For AlBAsN (R3m), which pressure brings the mean nearest-neighbour distance to 1.790 Å, within 0.001 Å? We calculate it with PBEsol, using CP2K. Only 0, 2, 4 and 6 GPa are possible settings for a run here.

The first run, at 0 GPa, gives 1.800 Å. The value so far is too high. Since pressure usually brings the atoms closer together, the next setting to try is 2 GPa, and it gives 1.794 Å. Drawing a line through the last two points puts the target near 3.3 GPa. We take 4 GPa, the closest option, and get 1.788 Å. The two neighbouring settings 2 GPa and 4 GPa give results on either side of 1.790 Å, and both are outside the tolerance. 4 GPa is the nearer of the two, with 1.788 Å. If we connect the two results with a straight line, it meets 1.790 Å at about 3.3 GPa.